Which of 10 crystals of space group R3m has a band gap of 2.26 eV, within 0.09 eV? The band gap is calculated with HSEsol in the unnamed plane-wave code for one candidate at a time. The crystal structures had been relaxed with r2SCAN before these calculations. For every candidate the mean atomic mass is already known, as listed below.

```
candidate   mean atomic mass (u)
HgSnCO                     86.83
Y3Sc4N7                    38.90
HgSiSnO                    90.85
Ga4SbAsP2                  67.19
HfGe2N4                    54.25
Ge2SnN4                    45.71
HgGeSnO                   101.98
Cd2BiCl                   117.31
Ge2SiN4                    32.77
In5Sb2AsP2                 95.45
```

The choice is guided by earlier results for crystals of space group R3m: in these, a higher mean atomic mass mostly comes with a smaller band gap.

For Ga4SbAsP2, the first candidate, the result is 0.42 eV. Next, because the value is too low, comes Ge2SiN4, whose mean atomic mass of 32.77 u is lower. Its result is 3.17 eV. Taking a straight line through the last two results, a mean atomic mass of about 44.16 u should meet the target. This makes Ge2SnN4, at 45.71 u, the next choice, and it gives 2.23 eV. Since this is within the tolerance of the target value, this crystal is the one that was looked for, found after three runs.